Among 12 crystals of space group Pmmm, I looked for one with a shear modulus of 81.2 GPa within 3.0 GPa, calculating the shear modulus with MACE-MPA-0 in MACE 0.3.16 for one candidate at a time.

From earlier calculations, I compiled the mean nearest-neighbour distance of all candidates, as listed below.

<table>
<tr><th>candidate</th><th>mean nearest-neighbour distance (Å)</th></tr>
<tr><td>Ti2TaAl3</td><td>2.79</td></tr>
<tr><td>MnNi4Pd2Pt</td><td>2.61</td></tr>
<tr><td>ZrHfSiSnO8</td><td>1.98</td></tr>
<tr><td>VMoB4</td><td>1.93</td></tr>
<tr><td>FeCoNi2</td><td>2.47</td></tr>
<tr><td>Co2Ni4PdPt</td><td>2.58</td></tr>
<tr><td>Al6CoRh3Ru2</td><td>2.56</td></tr>
<tr><td>AlFePdRh</td><td>2.62</td></tr>
<tr><td>ScTaGa2</td><td>2.84</td></tr>
<tr><td>TiNb3O8</td><td>2.02</td></tr>
<tr><td>FeNi2</td><td>2.49</td></tr>
<tr><td>SnSiO4</td><td>1.89</td></tr>
</table>

Earlier results for crystals of space group Pmmm show that those with a larger mean nearest-neighbour distance mostly have a lower shear modulus. I used this trend to guide the choice of candidates. I started the search with ScTaGa2, whose shear modulus came out as 60.0 GPa. The value falls short of the target. I therefore chose a candidate with a smaller mean nearest-neighbour distance, namely AlFePdRh (2.62 Å), and obtained 44.8 GPa. With AlFePdRh, the value went the wrong way, despite the rule of thumb. I conclude that the mean nearest-neighbour distance is not all that counts, and I continued with the remaining candidates. With the result too low, I selected FeCoNi2, which has a smaller mean nearest-neighbour distance of 2.47 Å. It yielded 101.3 GPa. A straight line through the last two results puts the target at a mean nearest-neighbour distance of about 2.52 Å. Of the remaining candidates, FeNi2 comes closest, at 2.49 Å, and it gave 89.3 GPa. That is too high. Moving to a larger mean nearest-neighbour distance, I calculated Co2Ni4PdPt, whose mean nearest-neighbour distance is 2.58 Å, and found 97.7 GPa. For Co2Ni4PdPt the value moved away from the target rather than toward it. The mean nearest-neighbour distance therefore does not account for everything, but I kept using it as a guide. With the result too high, I selected MnNi4Pd2Pt, which has a larger mean nearest-neighbour distance of 2.61 Å. It yielded 80.0 GPa. With this result inside the tolerance, I identified this crystal as the one sought.